At which biaxial strain in the (10-10) plane does the in-plane stress of SiC (P6_3mc) reach 2.08 GPa, within 0.50 GPa? Calculations with PET-MAD-S 1.6 in UPET 0.3.1 answer this. Only the settings -1, -0.5, +0.5 and +1 % are available for a run, and the search stays within them.

Starting at -0.5 %, we find -2.66 GPa. The current result is too low. Since more stretching needs more tensile stress, the next run moves to +0.5 %, which gives 2.39 GPa. That is close enough to the target of 2.08 GPa, and the search ends here. Between the runs, the value would equal 2.08 GPa exactly at about +0.439 %.